**A worked example: pressure and the mean nearest-neighbour distance of Ca3BiN (Pm-3m)**

For Ca3BiN (Pm-3m), we look for the pressure that gives a mean nearest-neighbour distance of 2.615 Å (within 0.001 Å). Calculations with PBEsol in Quantum ESPRESSO 7.5 will tell us. Runs are possible at 0, 0.5, 1 and 2 GPa, and at no other setting.

Run one, at 0 GPa, gives 2.622 Å. Physics tells us that pressure usually brings the atoms closer together. The value is too high, so we step to 0.5 GPa. The result is 2.615 Å. This is within the tolerance, and the search ends. In total we made two runs.